### Searching crystals of space group P2_1/m that contain oxygen for a given band gap

Among 9 crystals of space group P2_1/m that contain oxygen, I searched for a band gap of 1.75 eV within 0.20 eV, running PBEsol in VASP 6.6.1 for one candidate at a time. The mean nearest-neighbour distance of each candidate is known from earlier calculations:

| candidate | mean nearest-neighbour distance (Å) |
|---|---|
| CsPH2O4 | 1.4701 |
| TiVO4 | 1.7889 |
| Sn2PbO3 | 2.1993 |
| MgZnCdO3 | 2.1395 |
| Hf2N2O | 2.0538 |
| Ag2SiSnCO7 | 1.6654 |
| LuTa3O9 | 1.9572 |
| Y2Si2O7 | 1.7310 |
| BaTiAl2O6 | 1.8579 |

For crystals of space group P2_1/m that contain oxygen, previous results show a trend: larger mean nearest-neighbour distance, mostly smaller band gap. The choice of candidates follows it.

First candidate: CsPH2O4, with a band gap of 5.31 eV. That is above target. Next is BaTiAl2O6, with a larger mean nearest-neighbour distance of 1.8579 Å. Result: 1.65 eV. That is close enough to 1.75 eV to be within the tolerance, so this crystal is the one sought.